# A target minimum direct gap among crystals that contain zinc

Which of 15 crystals that contain zinc has a minimum direct gap of 1.7 eV, within 0.2 eV? We compute the minimum direct gap one candidate at a time with DD-RSH-CAM in VASP 6.6.1. Structures were relaxed beforehand with r2SCAN. Listed below is the mean atomic mass of each candidate, already known:

```
candidate                  mean atomic mass (u)
LiZnP (half-Heusler)                      34.43
InGaZnO4 (R3m)                            44.85
MgZnS2 (R3m)                              38.45
Mg3ZnS4 (P-43m)                           33.32
Cu2ZnSnS4 (P-42c)                         54.93
Mg3ZnSe4 (P-43m)                          56.77
Zn3CdS4 (P-43m)                           54.60
ZnSiAs2 (I-42d)                           60.83
ZnAgF3 (cubic perovskite)                 46.05
Zn3BeS4 (P-43m)                           41.67
MgZnO2 (R3m)                              30.42
KZnF3 (cubic perovskite)                  32.29
MgZnSe2 (P-4m2)                           61.91
MgZn3SeS3 (P3m1)                          49.45
MgZn3S4 (P-43m)                           43.59
```

Following earlier results for crystals that contain zinc, in which a higher mean atomic mass mostly came with a smaller minimum direct gap, the choice is made accordingly. First up is MgZnO2: 5.2 eV. Too high. Next is InGaZnO4, with the higher mean atomic mass of 44.85 u, giving 4.3 eV. Since the value is too high, we pick Cu2ZnSnS4 with its higher mean atomic mass (54.93 u) and obtain 1.7 eV. This lies close enough to the target of 1.7 eV, which makes this crystal the answer.